### Searching crystals that contain nitrogen for a target band gap

The task is to find, among 12 crystals that contain nitrogen, a crystal whose band gap lies within 0.10 eV of 0.40 eV. Candidates are calculated one after the other with PBE in CP2K 2026.2. All structures used here had first been relaxed with r2SCAN.

The table below gives the known mean atomic mass of each candidate.

```
candidate,mean atomic mass (u)
Sc2Al3GaN6 (Amm2),27.05
BaSi6N8 (Imm2),27.86
Ga5In3N8 (P3m1),50.32
ZrMoN2 (R-3m),53.80
Mg2SiSnN4 (C2),31.43
Ga2InBN4 (P3m1),40.14
YGaIn2N4 (Cm),55.54
Ti2AlN3 (C2/m),27.46
NbW2CN2 (Pm),83.44
YAl5N6 (C2/m),25.65
NbN (WC type),53.46
CaGe6N8 (Imm2),39.19
```

Since earlier results for crystals that contain nitrogen show that those with a higher mean atomic mass mostly have a smaller band gap, the mean atomic mass of each candidate offered a guide to where its band gap would lie.

1. For the first candidate, Sc2Al3GaN6, the calculated band gap is 1.62 eV.
2. With the value too high, a candidate with a higher mean atomic mass follows. Ga2InBN4, whose mean atomic mass is 40.14 u, gives 0.90 eV.
3. The last two results, joined by a straight line, point to a mean atomic mass of about 49.23 u. Running Ga5In3N8 (50.32 u), the nearest remaining, gives 0.43 eV.

The crystal therefore meets the condition, and no further candidates need to be checked.